## Setting the minimum direct gap of BN (zinc blende) with the pressure: a worked example

Here is our question. At which pressure does the minimum direct gap of BN (zinc blende) reach 8.91 eV, within 0.01 eV? We answer it with PBEsol calculations in ABINIT. Keep in mind that only a few settings are available. They are 0, 4, 8, 12 and 16 GPa.

Our starting point is 8 GPa. There the calculation gives 8.95 eV. The target is lower than this. With only one run, the direction is unknown. So we also calculate at 12 GPa, which yields 9.00 eV. A linear estimate from the last two runs points to about 4.8 GPa. We cannot use that exact value. The closest setting is 4 GPa, and it gives 8.91 eV. The result at 4 GPa is 8.91 eV. That lies within the tolerance. The search ends here.